# Search among crystals that contain selenium for a wanted density

We searched 13 crystals that contain selenium for one with a density of 5.43 g/cm³, within 0.10 g/cm³, calculating the density of each candidate in turn with r2SCAN+rVV10 in the unnamed code.

For all candidates, the mean atomic mass was available in advance, as listed in the following table.

| candidate | structure | mean atomic mass (u) |
|---|---|---|
| Mg2Zn3CdSe5S | P3m1 | 65.34 |
| ScGe2SbSe5 | P3m1 | 78.54 |
| GeSn2Se2S | P3m1 | 83.34 |
| Mo3Te5Se | R3 | 111.65 |
| La2BeSb2Se | P-6m2 | 101.55 |
| Be4Se3O | P-43m | 36.12 |
| V2TeSe2S | P3m1 | 69.91 |
| Nb2WMoSe6S2 | Pm | 83.63 |
| NbPtSe2S2 | C2/m | 85.01 |
| In3SbTe3Se3 | Pm | 108.59 |
| H2SeC6S2Br2 | P-1 | 29.00 |
| InGeBi3Se7 | P3m1 | 113.93 |
| SnPb3Se4 | C2/m | 132.02 |

For crystals that contain selenium, earlier results had shown that the mean atomic mass and the density mostly rose together, with a higher mean atomic mass giving a higher density. We relied on this when choosing.

1. We started with Be4Se3O, which gave 4.28 g/cm³.
2. The value fell short of the target, so the search turned to a crystal with a higher mean atomic mass, Mg2Zn3CdSe5S at 65.34 u. The result was 4.52 g/cm³.
3. The result was below the target, and we moved to a higher mean atomic mass with NbPtSe2S2 (85.01 u), which gave 6.55 g/cm³.
4. A linear estimate based on the last two results gave a mean atomic mass of about 74.16 u. V2TeSe2S, with 69.91 u, came nearest of the candidates left and gave 5.47 g/cm³.

This was the crystal in question, found after four runs.